A search through crystals of three elements for a given density

The task is to find a crystal among 16 crystals of three elements whose density is 4.02 g/cm³. A deviation of 0.20 g/cm³ is allowed. We calculate one candidate after another with PBE in VASP 6.6.1. Each candidate comes with a known mean atomic mass. Here are the values.

| candidate | structure | mean atomic mass (u) |
|---|---|---|
| HfNbSe4 | P6mm | 98 |
| Be3AgRh4 | P-6m2 | 68 |
| TaSiO4 | P6/mmm | 46 |
| Y2Si3O | P-3m1 | 46 |
| TbSbO4 | F-43m | 57 |
| Ta2NbO2 | P4/mmm | 97 |
| Hf2Ti2Ge3 | P-6m2 | 96 |
| ZnInP | P1 | 70 |
| Ga2GeO5 | F-43m | 37 |
| GeSnTe3 | P-1 | 115 |
| CaZr2N3 | P4/mmm | 44 |
| Al3InAs4 | Cm | 62 |
| Ti2TeS | C2/m | 64 |
| MgScI2 | P4/mmm | 81 |
| NdBi2S3 | P-3m1 | 110 |
| KAuS2 | P4/mmm | 75 |

Earlier data on crystals of three elements help here. In these, the density is mostly higher where the mean atomic mass is higher. This tells us which candidate to try.

The first candidate is HfNbSe4. Its density comes out as 5.89 g/cm³. We are above the target. Next is KAuS2, with a lower mean atomic mass of 75 u. Its result is 4.54 g/cm³. This is too high. So we pick a crystal with a lower mean atomic mass: Be3AgRh4, with 68 u. It gives 9.13 g/cm³. With Be3AgRh4, the result moved in the wrong direction. The rule of thumb failed here. Other factors besides the mean atomic mass must matter. The search goes on. We are above the target. Next is Ga2GeO5, with a lower mean atomic mass of 37 u. Its result is 3.55 g/cm³. A straight line through the last two results puts the target at a mean atomic mass of about 40 u. Of the remaining candidates, CaZr2N3 comes nearest, with 44 u. It gives 4.11 g/cm³. This is the crystal we were looking for. The search stops here.